Search over biaxial strain in its plane for a target maximum zone-centre phonon frequency without LO shift in GeS (single layer)

Objective: a maximum zone-centre phonon frequency without LO shift of 327.1 cm⁻¹ ± 0.8 cm⁻¹ for GeS (single layer), reached by adjusting the biaxial strain in its plane. Method: PBE, run in CP2K 2026.2. The available settings are limited to -3, -1.5, 0, +1.5 and +3 %, and no runs are possible in between.

The initial calculation is made at 0 % and returns 332.1 cm⁻¹. The value exceeds the target. To establish which way to go, a run at +3 % follows. It gives 339.9 cm⁻¹. The last two runs, joined by a straight line, point to roughly -1.9 %. Run at -1.5 %: 327.6 cm⁻¹. This is within tolerance of the target, and the search ends.